Suppose we want the density of GaAs (zinc blende) to be 4.979 g/cm³, within 0.010 g/cm³. At which biaxial strain in the (001) plane does this happen? We find out through calculations with SevenNet-0, run in SevenNet 0.13.0. Only -1.5, 0, +1.5 and +3 % are available as settings for the runs, and any answer must be chosen from among them.

At 0 %, the starting point of the search, the result is 5.050 g/cm³.

With a value that is too high, we can use what physics tells us to pick the next setting. In this case stretching a crystal usually lowers its density, which points toward +1.5 %, and that setting gives 4.980 g/cm³. That result is close enough to the target, 4.979 g/cm³, and the search ends after two runs.